The question is which of 9 crystals of space group P3 reaches a formation energy of −1.17 eV/atom within 0.07 eV/atom. Calculations with PBE+U in VASP address one candidate at a time. The table below lists the volume per atom of every candidate, taken from earlier calculations.

| candidate | volume per atom (Å³) |
|---|---|
| La3Cr5SiO14 | 13.3 |
| BaSr2Mn6O12 | 12.2 |
| DyYMn2O6 | 12.9 |
| Gd6CdSi2Te14 | 31.0 |
| Tl14Fe2O9 | 23.6 |
| K3Na11Co2O9 | 15.9 |
| Na11Li3Co2O9 | 13.5 |
| Y2CrAg3F12 | 13.0 |
| Li14MnCoO9 | 9.5 |

Earlier results for crystals of space group P3 show that those with a larger volume per atom mostly have a higher formation energy. This guides the choice of candidates.

Candidate 1, DyYMn2O6: formation energy −3.07 eV/atom. That is too low. Next comes a crystal with a larger volume per atom: Gd6CdSi2Te14, at 31.0 Å³. It gives −1.19 eV/atom. With a target of −1.17 eV/atom, this crystal meets the criterion, and no further crystals are needed.